The task is to find the thickness of a film with (11-20) faces at which InN (wurtzite) has a mean nearest-neighbour distance of 2.138 Å, give or take 0.002 Å. We use PBE in SIESTA and try one setting after another. Only 3.6, 5.4, 7.2 and 9 Å are available as settings for the runs, and any answer must be chosen from among them.

To get started, we calculate at 3.6 Å and obtain 2.099 Å. Since the first run sat at the edge of the available settings and its value was too low, all remaining candidates lie on one side. Of these, 5.4 Å comes next, and it gives 2.138 Å. The result lies within the tolerance, which means the search is finished. Reaching 2.138 Å took two runs.